# Net spin moment per atom across crystals that contain manganese

Which of 11 crystals that contain manganese gives a net spin moment per atom of 0.47 μB? We accept results within 0.07 μB. Calculations use r2SCAN in VASP, one candidate at a time. Before these calculations, all structures had been relaxed with PBE. Earlier calculations give the density of states near the Fermi level of each candidate. The table below lists them.

| candidate | structure | DOS within 0.2 eV of the Fermi level (states/eV per atom) |
|---|---|---|
| MnFeB2 | Amm2 | 0.405 |
| Li2MnZnO4 | P-6m2 | 0.459 |
| MnAl | P4/mmm | 0.513 |
| Ca2NbMnO6 | P4/mmm | 0.094 |
| ScMnAu2O4 | P-3m1 | 0.216 |
| Mn3Ni | Cu3Au type | 1.142 |
| Mn2O3 | R-3c | 0.347 |
| MnFe2Pt3 | P2/m | 0.527 |
| Mn2ZnAl4Ni | Pmmm | 0.384 |
| MnFe2Au | Pmm2 | 0.543 |
| MnO | P4_2/mmc | 0.448 |

For crystals that contain manganese, earlier results link density of states near the Fermi level and net spin moment per atom. A higher density of states near the Fermi level usually means a larger net spin moment per atom. The choice follows that link. The first candidate is MnFeB2. Its net spin moment per atom comes out as 1.05 μB. Above target. The next choice is ScMnAu2O4, with a lower density of states near the Fermi level of 0.216 states/eV per atom. Its result is 0.50 μB. This crystal matches the target within the tolerance. The search is done.